**Picking out one of the crystals of space group Im-3m that contain platinum by its volume per atom**

Using UPET with PET-OMAD-S, I went through 8 crystals of space group Im-3m that contain platinum one at a time to find one with a volume per atom of 21.2 Å³, within 0.3 Å³. Each candidate's mean atomic mass is already available. The list:

```
candidate  mean atomic mass (u)
Al4Ni3Pt                  59.89
Cd7Pt3                   137.21
In7Pt3                   138.90
Zr4Pt7Ge6                127.43
Al4NiPt3                  93.98
Pt3Sn7                   141.62
Tl4Pt                    202.52
Zn7Pt3                   104.29
```

Past results on crystals of space group Im-3m that contain platinum point one way. A higher mean atomic mass usually comes with a larger volume per atom, and that helps decide what to try.

Candidate 1 is Zn7Pt3, with a volume per atom of 16.6 Å³. That's too low, so next is a crystal with a higher mean atomic mass: Pt3Sn7, at 141.62 u. It gives 22.0 Å³. A straight line through the last two results puts the target at a mean atomic mass of about 136.09 u. Among the remaining candidates, Cd7Pt3 comes nearest, at 137.21 u. It gives 20.6 Å³. The result is below the target, so the next candidate should have a higher mean atomic mass. In7Pt3 has 138.90 u and comes out at 21.1 Å³. This crystal fits the target of 21.2 Å³. The search ends here.